**Choice of share of As replaced by P to reach a specified longitudinal speed of sound for GaAlAs2 (P-4m2)**

This section determines, by SevenNet-l3i5 calculations in SevenNet, the share of As replaced by P that brings the longitudinal speed of sound of GaAlAs2 (P-4m2) to 4.82 km/s with a tolerance of 0.08 km/s. The set of permitted settings is limited to 0, 25, 50, 75 and 100 %, and any run must use one of these.

Run one is made at 100 % and gives 6.52 km/s. Next is 50 %, which gives 5.60 km/s. It was chosen because the first run, at an extreme of the range, gave a value above the target, so only one side of the range was left to search.

The last two points, joined by a straight line, meet the target at around 8 %. Taking the nearest available setting, 0 %, the result is 4.87 km/s. The result is within tolerance, which concludes the search.

The table below gives each of the runs described above, in the order in which they were completed.

```
share replaced (%)  longitudinal speed of sound (km/s)
100                                               6.52
50                                                5.60
0                                                 4.87
```